The question for MgCr2O4 (spinel) is at which strain along [111] under uniaxial stress its volume per atom reaches 10.853 Å³, within 0.009 Å³. We answer it with PET-OMat-S calculations in UPET. Only the settings -2.4, -1.6, -0.8 and 0 % are available for runs.

A first run at 0 % yields 10.912 Å³. Our current value was too high. Physics helps here: stretching a crystal usually gives it more volume. That fixes the side of the next setting, -1.6 %, and the run there gave 10.827 Å³. Drawing a straight line through the last two results puts the target at roughly -1.11 %. The next run was therefore at -0.8 %, the nearest available setting, and gives 10.870 Å³. The search ends without a match. The target, 10.853 Å³, falls between the results for the neighbouring settings -1.6 % and -0.8 %, and both lie outside the tolerance. We report -0.8 %, with 10.870 Å³, as the closest. A linear interpolation suggests the target would be reached at about -1.12 %.